## Finding the strain along [0001] under uniaxial stress that gives GaS (R3m) a target effective hole mass

We look for the strain along [0001] under uniaxial stress at which GaS (R3m) has an effective hole mass of 0.415 mₑ, within 0.005 mₑ, using PBE+D3(BJ) calculations in GPAW. Calculations are available only at the following settings: 0, +1.2, +2.4 and +3.6 %.

At 0 %, the result is 0.383 mₑ. Starting at an extreme setting gave a value below the target. The remaining candidates therefore all lie on one side, and +2.4 % is tried next. The result is 0.445 mₑ. A straight line through the last two runs reaches the target at about +1.2 %. The nearest available setting is +1.2 %, which gives 0.418 mₑ. The search is complete, since the result now meets the target of 0.415 mₑ within the tolerance. It used three runs.

The following table summarises each of these runs in the order in which they were made.

```
strain (%),hole mass (mₑ)
0,0.383
2.4,0.445
1.2,0.418
```